Finding a target formation energy among crystals that contain titanium

This search looked among 10 crystals that contain titanium for one with a formation energy of -0.3075 eV/atom, within 0.0300 eV/atom. Candidates were calculated one after another using PET-OMat-S in UPET 0.3.1. The table below lists the mean nearest-neighbour distance of the candidates, taken from earlier calculations.

```
candidate    structure  mean nearest-neighbour distance (Å)
Ti2VCr2N5           Cm                                 2.01
Ti3Ta3Si2C4       P3m1                                 2.24
TiVGe2            Immm                                 2.57
Ti3Mo2C2N3         R3m                                 2.13
HfTi2CrN4         P2/m                                 2.14
Ti2NiSi3          C222                                 2.51
Ti3TaSi6Ge2         C2                                 2.57
Li2TiPbSe4        Pmm2                                 2.64
Ti3NbSi8            Cm                                 2.50
Ti2V2Si3Ge        Pmmm                                 2.55
```

For crystals that contain titanium, earlier results indicated that the formation energy is mostly higher where the mean nearest-neighbour distance is larger. This was used to pick candidates.

Ti2NiSi3 was taken as the first candidate. Its formation energy was -0.4444 eV/atom. The result was below the target, and the next candidate was chosen with a larger mean nearest-neighbour distance. This was TiVGe2 (2.57 Å), which gave -0.2887 eV/atom. The search ended here, since this crystal was the one being looked for.